Crystals that contain indium: selection by minimum direct gap

Which of 14 crystals that contain indium has a minimum direct gap of 0.7 eV, within 0.1 eV? To answer this, the minimum direct gap is computed with r2SCAN+rVV10, using VASP 6.6.1, for one candidate at a time. Structural relaxation was done separately, with PBE, before the properties were calculated. The following table gives the known mean atomic mass of every candidate.

\begin{tabular}{lrr}
\hline
candidate & structure & mean atomic mass (u) \\
\hline
GaInN2 & P-4m2 & 53.14 \\
ScAl6InN8 & R-3m & 27.11 \\
In2AsP & R3m & 83.88 \\
GaIn2As2P & I-4m2 & 80.03 \\
In5AsP4 & I-4 & 77.29 \\
Al2GaInSe6 & R3 & 71.23 \\
AlInSbP & Pmm2 & 73.63 \\
YInN2 & I4\_1/amd & 57.94 \\
InAlN2 & Pmc2\_1 & 42.45 \\
AlInO3 & C2/m & 37.96 \\
AlGa3InAs5 & R3m & 72.56 \\
AlInO3 & Cm & 37.96 \\
Al8GaInSb10 & Cm & 80.90 \\
AlIn3Sb3As & R3m & 101.46 \\
\hline
\end{tabular}

Earlier results for crystals that contain indium show that those with a higher mean atomic mass mostly have a smaller minimum direct gap. This guides the choice of candidates.

The first candidate is AlGa3InAs5, whose minimum direct gap comes out as 0.4 eV. This is too low, so the next candidate should have a lower mean atomic mass: Al2GaInSe6, with 71.23 u. It gives 0.6 eV. Since this result is within the tolerance of the target value, the search among the candidates is complete.